**Ga2O3 (R-3c): finding the share of Ga replaced by Al that gives a chosen volume per atom**

We seek the share of Ga replaced by Al at which the volume per atom of Ga2O3 (R-3c) comes to 9.61 Å³, within 0.06 Å³. Each run is a calculation with r2SCAN in the unnamed plane-wave code. The settings open to calculation are 0, 25, 50, 75 and 100 %.

At 100 %, the calculation yields 8.50 Å³. With the first run at the edge of the range and its value too low, one side of the range is closed. The next run is at 75 %. Its value is 8.77 Å³. The value moved toward the target without reaching it. We therefore go on to 50 %, which yields 9.04 Å³. The last step went the right way but not far enough. The next run, further on at 0 %, gives 9.64 Å³. The result falls within the tolerance around the target. The search is complete after four runs. Interpolation puts the setting for exactly 9.61 Å³ at about 2.5 %.